For La2O3 (P6/mmm), runs with PBEsol in Quantum ESPRESSO search for the biaxial strain in the (0001) plane that brings the in-plane stress to -1.82 GPa, within 0.30 GPa. Sampling is restricted to -2, -1, +1 and +2 %, with nothing in between.

First run: +1 %, giving 1.69 GPa.

Next is -1 %, chosen because more stretching needs more tensile stress and the value so far is too high. It gives -1.71 GPa. After two runs, -1 % gives -1.71 GPa, which meets the target of -1.82 GPa.